Using PBE in GPAW, we searched for the pressure at which Al6AsP5 (P-4m2) has a lattice parameter c of 16.3871 Å, within 0.0100 Å. Only 0, 1, 2, 3 and 4 GPa are available as settings for the runs.

Starting at 0 GPa, we obtain 16.6378 Å.

The current result is too high. Because pressure usually shortens the lattice parameters, the search moved to 1 GPa, which gave 16.5699 Å.

The linear estimate is 3.7 GPa. The nearest setting we can use is 4 GPa. It gives 16.3852 Å.

The target was 16.3871 Å, and this result is within the tolerance. The search ended after three runs.

The table summarizes the runs described above in chronological order.

| pressure (GPa) | c (Å) |
|---|---|
| 0 | 16.6378 |
| 1 | 16.5699 |
| 4 | 16.3852 |